**Searching films that contain germanium for a wanted ionisation energy**

Using HSE06@PBE in GPAW, the ionisation energy was calculated for one candidate at a time, to find which of 11 films that contain germanium reaches 5.061 eV, within 0.060 eV. Be aware that the structures were not relaxed with the same method. The relaxation was done earlier with PBEsol. Below, each candidate is listed with its band gap as found in earlier calculations.

```
candidate        crystal structure              film  band gap (eV)
GeC(10-10)                wurtzite  14.0 Å, H-capped           3.43
MgGeN2(100)                 Pna2_1            11.0 Å           2.65
Ge3TeSeS(010)                   Cm             7.9 Å           1.25
Si2Ge(11-20)                  P3m1   7.8 Å, H-capped           1.85
SiGe5(010)                    Imm2  12.0 Å, H-capped           1.36
Zn2GeSn2O8(100)               C2/m            15.6 Å           3.44
SiGe3(10-10)                P6_3mc   3.4 Å, H-capped           2.40
SrAlGeH(11-20)                P3m1             8.5 Å           0.99
Si3Ge2Sn(010)                 Imm2   6.0 Å, H-capped           1.75
Si3Ge2C3(110)                 Fmm2             9.5 Å           0.42
K3AuGe4(100)                  Pmmn            16.4 Å           0.61
```

Earlier results for films that contain germanium show that those with a larger band gap mostly have a higher ionisation energy. This guides the choice of the next candidate.

Starting with Si3Ge2C3(110), the calculated ionisation energy is 4.987 eV. Below the target, so the search turns to a larger band gap. For K3AuGe4(100), with a band gap of 0.61 eV, the result is 3.310 eV. Here K3AuGe4(100) moved the result away from the target, against expectation from the rule of thumb. The band gap alone does not settle it, and we go on. Since the value is too low, the next candidate should have a larger band gap. That is Si3Ge2Sn(010), at 1.75 eV, and it yields 4.874 eV. Drawing a straight line through the two most recent results gives a band gap of roughly 1.89 eV. Among those left, Si2Ge(11-20) (1.85 eV) is nearest, and its result is 5.026 eV. The search is finished: this is the crystal that was sought, found after four runs.